We want to know at which strain along [1-100] under uniaxial stress the mean nearest-neighbour distance of Ti6AlSiC4 (P-6m2) comes to 2.2108 Å, give or take 0.0005 Å. The calculations were done with PBE in Quantum ESPRESSO 7.5. Keep in mind that we can run it at -1, 0, +1 and +2 %, and at no other setting.

Starting at 0 %, the result was 2.2208 Å.

The value so far is too high. Since stretching a crystal usually moves its atoms apart, the next setting belongs on the side that corrects this, so I tried −1 %, which gives 2.2110 Å.

This result is close enough to 2.2108 Å, so no further runs are needed. The search took two runs in total.